# Tuning the mean nearest-neighbour distance of V12AlSn3 (Pmmm) by pressure

Goal: find the pressure that brings the mean nearest-neighbour distance of V12AlSn3 (Pmmm) to 2.394 Å within 0.004 Å, using PET-OMat-S calculations in UPET. I can run the calculation at 0, 5, 10 and 20 GPa and at no other setting.

Starting point: 0 GPa, with a result of 2.463 Å.

The value so far is too high. Since pressure usually brings the atoms closer together, I moved to 10 GPa, which gave 2.425 Å.

The straight line through the last two results meets the target at about 18.2 GPa. At 20 GPa, the closest setting, the result is 2.393 Å.

The result is within tolerance of the target, so no further runs are needed. Total: three runs.